Which of 13 crystals that contain titanium has a band gap of 2.5 eV, within 0.1 eV? We calculate the band gap with LDA+U in SIESTA 5.4.2, one candidate at a time. Before these calculations, the structures had been relaxed with PBE. The mean atomic mass is already known for every candidate. Here it is:

<table>
<tr><th>candidate</th><th>structure</th><th>mean atomic mass (u)</th></tr>
<tr><td>SrCaTi2O6</td><td>P4/mmm</td><td>32</td></tr>
<tr><td>Sr2ZrTiO6</td><td>Amm2</td><td>41</td></tr>
<tr><td>PbTiO3</td><td>P4/mbm</td><td>61</td></tr>
<tr><td>ZrTi3O8</td><td>C222</td><td>30</td></tr>
<tr><td>ZrTiPb2O6</td><td>P4/mmm</td><td>65</td></tr>
<tr><td>TiO2</td><td>Pbcn</td><td>27</td></tr>
<tr><td>Li2TiWO6</td><td>R3</td><td>34</td></tr>
<tr><td>TiO2</td><td>P3_221</td><td>27</td></tr>
<tr><td>TiSi2O6</td><td>C222</td><td>22</td></tr>
<tr><td>Ba2ZrTiO6</td><td>Amm2</td><td>51</td></tr>
<tr><td>TiAg2WO6</td><td>R3</td><td>54</td></tr>
<tr><td>Ba4Ti5PbO15</td><td>P4/mmm</td><td>49</td></tr>
<tr><td>HfTiO4</td><td>I-4m2</td><td>48</td></tr>
</table>

We can lean on earlier results for crystals that contain titanium. In those, crystals with a higher mean atomic mass mostly had a smaller band gap. The choice follows this trend.

The first candidate is TiSi2O6. Its band gap comes out as 4.3 eV. This is too high, so we go to a crystal with a higher mean atomic mass. That is TiAg2WO6, with 54 u. Its result is 1.8 eV. Using a straight line through the last two results, we aim for a mean atomic mass near 45 u. The best match left is HfTiO4, at 48 u. It gives 2.5 eV. So the search ends here, after three runs. This is the crystal we wanted.